Here we have 14 crystals that contain magnesium, and we look for one with a band gap of 5.398 eV, within 0.200 eV. The band gap is calculated for one candidate at a time with rSCAN in VASP. A different method, PBE, was used earlier to relax the crystal structures. Here is the mean atomic mass of each candidate, which is already known:

<table>
<tr><th>candidate</th><th>mean atomic mass (u)</th></tr>
<tr><td>Mg3As2 (Ia-3)</td><td>44.55</td></tr>
<tr><td>MgZn2O3 (P6_3mc)</td><td>33.84</td></tr>
<tr><td>Lu2MgO4 (I4/mmm)</td><td>62.61</td></tr>
<tr><td>Mg2GeSe3 (P-3m1)</td><td>59.69</td></tr>
<tr><td>MgCd5As4 (P-42m)</td><td>88.60</td></tr>
<tr><td>NaMgVO4 (Cmcm)</td><td>23.18</td></tr>
<tr><td>MgAu4Sn (F-43m)</td><td>155.15</td></tr>
<tr><td>MgGeSeS (R3m)</td><td>51.99</td></tr>
<tr><td>MgSnSeS (R3m)</td><td>63.51</td></tr>
<tr><td>MgZn5Te6 (Cm)</td><td>93.07</td></tr>
<tr><td>MgSn5As4 (P-42m)</td><td>91.75</td></tr>
<tr><td>Mg8ZnCdO10 (R-3m)</td><td>26.61</td></tr>
<tr><td>Mg14SiBi (Amm2)</td><td>36.08</td></tr>
<tr><td>MgO (rock salt)</td><td>20.15</td></tr>
</table>

We can use a trend seen in earlier results for crystals that contain magnesium. Those with a higher mean atomic mass mostly have a smaller band gap, which tells us where to look.

We start with MgSn5As4. Its band gap comes out as 0.000 eV.

Too low. So we look for a lower mean atomic mass and choose MgO, at 20.15 u. Its result is 5.324 eV.

This is the one we were after, with the target of 5.398 eV met, and the search ends after two runs.